**Selecting by transverse speed of sound from a set of crystals of space group C2/m**

The task is to find, among 13 crystals of space group C2/m, one whose transverse speed of sound is 3.0 km/s to within 0.1 km/s. Each candidate is calculated in turn with PBEsol in VASP. Earlier calculations give the volume per atom of each candidate, listed in the table below.

| candidate | volume per atom (Å³) |
|---|---|
| MgCd2C3N6 | 12.313 |
| K3La2YTe6 | 36.565 |
| NbSb2 | 22.156 |
| Mg3Bi2 | 27.534 |
| Sc3AlN4 | 10.524 |
| Sr2Sb2S3O2 | 21.332 |
| K2NaN9 | 18.044 |
| MgH4Cl2O2 | 12.395 |
| Sr6Si2SO | 28.760 |
| TaP2 | 15.576 |
| CaMg2C3N6 | 11.868 |
| LaGa2Ag3O6 | 13.805 |
| KHgTe | 34.761 |

Earlier calculations on crystals of space group C2/m show that the transverse speed of sound mostly decreases as the volume per atom increases. This rule, which we apply only to crystals of space group C2/m, guides the choice. Our first choice is Sr6Si2SO, which gives 2.3 km/s. The value falls short, which points to a crystal with a smaller volume per atom. For NbSb2 (volume per atom 22.156 Å³) the calculation yields 3.0 km/s. We have found the crystal we were looking for, which ends the search.